## Screening crystals that contain indium by band gap

Target: a band gap of 1.01 eV, within 0.10 eV. Candidates: 12 crystals that contain indium. Method: HSE06 in VASP, one calculation per candidate. The structures used here had been relaxed beforehand with a different method, r2SCAN. Here is the mean atomic mass of every candidate, which is known beforehand.

```
candidate          mean atomic mass (u)
AlInSbP (Pmm2)                    73.63
Sc3Al2InN6 (Cm)                   32.31
LuScIn2N4 (P2/m)                  63.20
ScIn3Bi2N6 (C2)                   74.28
Sc4InN5 (Immm)                    36.47
InS (I4/mmm)                      73.44
Sc2GaIn3N6 (Cm)                   49.01
AlIn3As2P2 (P1)                   72.90
Ga2In4Sb3As3 (C2)                 99.06
In2CuSnO6 (P-6m2)                 50.79
In2NiAgAu (P3m1)                 118.63
AlIn2As3 (P3m1)                   80.23
```

For crystals that contain indium, earlier data suggest the mean atomic mass and the band gap mostly move in opposite directions: a higher mean atomic mass usually means a smaller band gap. This steers the search.

The search opens with AlIn3As2P2, and the result is 1.47 eV. Too high, so the next pick has a higher mean atomic mass. That is AlIn2As3, at 80.23 u, and it comes out at 0.99 eV. That is a match, which ends the search after two runs.